Exercise: find the pressure for which the density of HgTe (zinc blende) equals 8.771 g/cm³ to within 0.030 g/cm³. We use Stillinger-Weber, as implemented in LAMMPS. The allowed settings are 0, 1, 2 and 4 GPa, and no others.

Step 1: run at 0 GPa. The value is 8.086 g/cm³. The value so far is too low. We know that pressure raises the density. This tells us which side to search. The next setting is 2 GPa, and it gives 8.451 g/cm³.

We draw a straight line through the last two results. It meets the target near 3.8 GPa. We run at 4 GPa, the closest setting, and get 8.786 g/cm³. The result agrees with the target 8.771 g/cm³ within the tolerance. We stop after three runs.

All runs from this exercise are collected in the following table. The order is the order of calculation.

```
pressure (GPa)	density (g/cm³)
0	8.086
2	8.451
4	8.786
```